### A target volume per atom among crystals that contain phosphorus

We look among 11 crystals that contain phosphorus for one whose volume per atom is 20.1 Å³, to within 0.7 Å³. Each candidate is calculated separately with r2SCAN in the unnamed code.

Each candidate with its mean atomic mass, which we already have:

```
candidate     structure  mean atomic mass (u)
Al6PN5             P31m                    22
Mo2AsP            P-6m2                    74
Al7GaP8              Pm                    32
In4BiSbP2            Cm                   106
Sr4Ga2PN           Amm2                    67
GaIn4Sb2P3         Imm2                    87
GaBP2                Cm                    36
TaNbP2O10          P4mm                    35
Ca3Au3Sb2P          P-6                   110
Al3Ga2InAsP5         Cm                    47
Al2Ga4As3P3          P1                    54
```

For crystals that contain phosphorus, earlier results point one way: a higher mean atomic mass mostly comes with a larger volume per atom. The choice of candidate follows this. First candidate: Sr4Ga2PN. Its volume per atom comes out at 28.6 Å³. Too high, so we go to a lower mean atomic mass: Al7GaP8 (32 u), which gives 20.5 Å³. That fits, so the search stops with this crystal after two runs.